The question addressed here is at which strain along [0001] under uniaxial stress the volume per atom of HfNbSi2C4 (P3m1) comes to 12.69 Å³ within 0.01 Å³. Calculations with PET-MAD-S 1.6 in UPET provide the answer. Calculations are available only at the settings -1.5, -0.75, 0, +0.75 and +1.5 %.

A first calculation at 0 % yields 12.72 Å³. It is known that stretching a crystal usually gives it more volume. As the result so far is too high, the search moves to -0.75 %, where the value is 12.69 Å³. The target of 12.69 Å³ is thereby met within the tolerance, and the search ends after two runs.